Search for the share of Ga replaced by Al that sets the formation energy of Ga4SbAs2P (Cm)

This section searches for the share of Ga replaced by Al that gives Ga4SbAs2P (Cm) a formation energy of −0.3261 eV/atom, with a tolerance of 0.0060 eV/atom. All runs use MACE-MPA-0, as implemented in MACE 0.3.16. The available settings are limited to 0, 25, 50, 75 and 100 %.

We start at 0 %, which gives −0.2946 eV/atom. The value from the first run, at the end of the range, is too high. The search therefore continues on the one remaining side with 25 %, which yields −0.3290 eV/atom.

With this result inside the tolerance, the search is complete after two runs. By interpolation, the setting for exactly −0.3261 eV/atom is about 22.9 %.